**Aluminium-doped crystals that contain carbon: looking for a given change in volume per atom**

Using PBEsol in VASP, we calculate the change in volume per atom of candidates from a set of 11 aluminium-doped crystals that contain carbon, one at a time, until one lies within 0.100 % of -0.709 %. Earlier calculations give the distance to the site's neighbours for each of the candidates, as listed below.

<table>
<tr><th>candidate</th><th>crystal structure</th><th>defect</th><th>mean distance to neighbours (Å)</th></tr>
<tr><td>Si4GeSn2C5</td><td>Pm</td><td>Al-doped, cell of 24 atoms</td><td>2.120</td></tr>
<tr><td>NbSi3C4</td><td>P3m1</td><td>Al-doped, cell of 32 atoms</td><td>1.993</td></tr>
<tr><td>SiC5</td><td>P3m1</td><td>Al-doped, +0.75% biaxial strain in the (0001) plane, cell of 54 atoms</td><td>1.878</td></tr>
<tr><td>ZrC</td><td>P6_3mc</td><td>Al-doped, cell of 36 atoms</td><td>2.089</td></tr>
<tr><td>SiGe2C</td><td>P3m1</td><td>Al-doped, cell of 36 atoms</td><td>2.132</td></tr>
<tr><td>Zr2InC</td><td>P6_3/mmc</td><td>Al-doped, cell of 32 atoms</td><td>3.222</td></tr>
<tr><td>Si6SnC</td><td>P1</td><td>Al-doped, cell of 32 atoms</td><td>2.511</td></tr>
<tr><td>CdSiTeC</td><td>P3m1</td><td>Al-doped, cell of 36 atoms</td><td>1.898</td></tr>
<tr><td>Si5SnC6</td><td>Pm</td><td>Al-doped, cell of 24 atoms</td><td>1.997</td></tr>
<tr><td>Si6GeC5</td><td>Pmm2</td><td>Al-doped, cell of 48 atoms</td><td>2.009</td></tr>
<tr><td>Si5PbC6</td><td>P3m1</td><td>Al-doped, cell of 36 atoms</td><td>2.024</td></tr>
</table>

The choice is guided by what earlier results show for aluminium-doped crystals that contain carbon: where the distance to the site's neighbours is larger, the change in volume per atom is mostly smaller. The search begins with Al-doped Si6GeC5. Its change in volume per atom is 0.788 %. Since the result is too high, the next candidate should have a larger distance to the site's neighbours. We take Al-doped Si6SnC (2.511 Å) and get -1.922 %. A linear estimate from the last two results points to a distance to the site's neighbours of roughly 2.286 Å. The closest candidate left is Al-doped SiGe2C, at 2.132 Å, which gives -0.718 %. With this result, the crystal we were after has been found.